The aim was to find the biaxial strain in the (001) plane that brings the in-plane stress of Fe4AsP (P4mm) to -3.57 GPa, within 0.60 GPa. The calculations used PBEsol in VASP 6.6.1. Calculations are available only at -2.4, -1.2, +1.2 and +2.4 %.

The starting point was -2.4 %, which gave -6.68 GPa. So far the result is too low. It is known that more stretching needs more tensile stress. The search therefore moves to -1.2 %. There the value is -3.19 GPa.

This lies within the tolerance of the target value. No further runs are needed. From interpolation between the runs, exactly -3.57 GPa corresponds to about -1.33 %.